Selecting one of the crystals of three elements by its maximum zone-centre phonon frequency without LO shift

The target is a maximum zone-centre phonon frequency without LO shift of 307.9 cm⁻¹ with a tolerance of 20.0 cm⁻¹, among 10 crystals of three elements. Calculations use revPBE+D3(BJ) in VASP, one candidate at a time.

Known mean nearest-neighbour distances from earlier calculations, one per candidate:

```
candidate  structure  mean nearest-neighbour distance (Å)
BaCa3O         Pm-3m                                 2.86
Li2BrCl         P3m1                                 2.36
GaInP2         P-4m2                                 2.41
Ca3PbO         Pm-3m                                 2.60
InCuO2      P6_3/mmc                                 1.94
SiGeO4          Cmmm                                 1.81
MgSnN2           R3m                                 2.04
Ca3GeO         Pm-3m                                 2.53
Ca3SnO         Pm-3m                                 2.58
Al2TeSe          R3m                                 2.54
```

Among crystals of three elements, a larger mean nearest-neighbour distance has mostly gone with a lower maximum zone-centre phonon frequency without LO shift in earlier results, and the search uses this. The first candidate is InCuO2, with a maximum zone-centre phonon frequency without LO shift of 696.0 cm⁻¹. This is too high, so the next candidate has a larger mean nearest-neighbour distance: Al2TeSe, at 2.54 Å. It gives 456.9 cm⁻¹. The result lies above the target. A crystal with a larger mean nearest-neighbour distance comes next, BaCa3O (2.86 Å), and gives 217.6 cm⁻¹. Since the value falls short of the target, we pick Ca3PbO, with a smaller mean nearest-neighbour distance of 2.60 Å. Its result is 297.0 cm⁻¹. With this result, the crystal fits the target of 307.9 cm⁻¹, and no further candidates are needed. The search took four runs.